Here we search 12 crystals that contain zinc for a transverse speed of sound of 2.229 km/s, to within 0.060 km/s. Each candidate is calculated in turn with PET-MAD-S 1.6, using UPET 0.3.1.

For every candidate, earlier calculations provide the mean nearest-neighbour distance, listed below.

| candidate | structure | mean nearest-neighbour distance (Å) |
|---|---|---|
| MgZn2SeS2 | Imm2 | 2.3851 |
| MgHfZn4 | Pmma | 2.6771 |
| MgZnH3F | Cm | 1.8339 |
| ZnCu2GeTeSe3 | P1 | 2.4326 |
| ZnCu2SiS4 | I-4 | 2.2105 |
| ZnHgTeSe | Pmm2 | 2.5851 |
| Zn3CdTe4 | P-43m | 2.6782 |
| ZnCu2PbSe2S2 | Fmm2 | 2.3744 |
| TiZnBr6 | R-3 | 2.5344 |
| Zn3Cd5Te8 | Cm | 2.7187 |
| Zn2Cd3HgTe6 | P1 | 2.7111 |
| Zn2GeSnN4 | Pc | 1.9463 |

The choice is guided by a trend seen earlier for crystals that contain zinc: those with a larger mean nearest-neighbour distance tend to have a lower transverse speed of sound.

For the first candidate, TiZnBr6, the calculated transverse speed of sound is 1.801 km/s. Too low, so the next pick has a smaller mean nearest-neighbour distance. That is ZnCu2PbSe2S2, at 2.3744 Å, and it comes out at 2.017 km/s. A straight line through the last two results puts the target at a mean nearest-neighbour distance of about 2.2174 Å. Of the crystals left, ZnCu2SiS4 comes nearest, at 2.2105 Å, and gives 2.854 km/s. Result: no crystal found. The expected mean nearest-neighbour distance is somewhere between 2.2105 Å and 2.3744 Å, going by the data so far and the rule used to pick candidates. No untried candidate lies in that interval. For reference, the closest value came from ZnCu2PbSe2S2: 2.017 km/s.